Which of the crystals of two elements reaches the wanted minimum direct gap

The aim is to find, among 14 crystals of two elements, a crystal whose minimum direct gap is 4.40 eV to within 0.20 eV. The minimum direct gap was computed with PBEsol in the unnamed code, one candidate at a time. For each candidate, the formation energy is already known from earlier calculations, as listed below.

| candidate | formation energy (eV/atom) |
|---|---|
| PbS (rock salt) | -0.5641 |
| MgF2 (rutile) | -3.5363 |
| MnF2 (P4_2/mnm) | -2.2474 |
| Al2O3 (C2/m) | -3.0612 |
| Y2O3 (Pbcn) | -3.5909 |
| Ga2O3 (Cmcm) | -1.6810 |
| K3Bi (Fm-3m) | -0.3676 |
| HfO2 (Pnma) | -3.4755 |
| SnC (wurtzite) | 0.7480 |
| NaSb (P2_1/c) | -0.3141 |
| Al2O3 (P-4m2) | -2.4161 |
| SiO2 (P6_422) | -2.8448 |
| Lu2O3 (R-3c) | -3.5693 |
| BaCl2 (P-62m) | -2.6476 |

Among crystals of two elements, a higher formation energy mostly goes with a smaller minimum direct gap, according to earlier results. This guides which candidate to try next.

The search begins with K3Bi. Its minimum direct gap is 0.26 eV.

Too low a value calls for a lower formation energy. The next candidate is Al2O3 (C2/m), at -3.0612 eV/atom, and it gives 4.83 eV.

The linear estimate based on the last two results is a formation energy of about -2.8078 eV/atom. We therefore calculated SiO2, whose formation energy of -2.8448 eV/atom is the closest among those left, and obtained 5.73 eV.

Here the rule of thumb does not hold: SiO2 moves the result away from the target. Other factors besides the formation energy evidently matter, and the search continues. Since the result is too high, we moved to a higher formation energy and calculated MnF2 (-2.2474 eV/atom), obtaining 2.11 eV.

A straight line through the last two results puts the target at a formation energy of about -2.6253 eV/atom. Of the candidates left, BaCl2 comes nearest (-2.6476 eV/atom), and it gives 4.41 eV.

This crystal therefore meets the requirement, and no further candidates need to be calculated.